For Al5As4P (I-4), we ask which biaxial strain in the (001) plane gives a mean nearest-neighbour distance of 2.407 Å, with a tolerance of 0.002 Å, and answer it with PBEsol runs in VASP. Runs can be performed at -4.5, -3, -1.5 and 0 %, but not at any intermediate setting.

Our first run is at 0 % and gives 2.417 Å. The value we have is too high, and stretching a crystal usually moves its atoms apart. This places the next run at -3 %, which returns 2.394 Å. A linear estimate from the last two results points to about -1.3 %, so we run at -1.5 % and obtain 2.406 Å. This lies within the tolerance, which completes the search.

For reference, all of these runs are collected below in the order they were carried out.

| strain (%) | mean nearest-neighbour distance (Å) |
|---|---|
| 0 | 2.417 |
| -3 | 2.394 |
| -1.5 | 2.406 |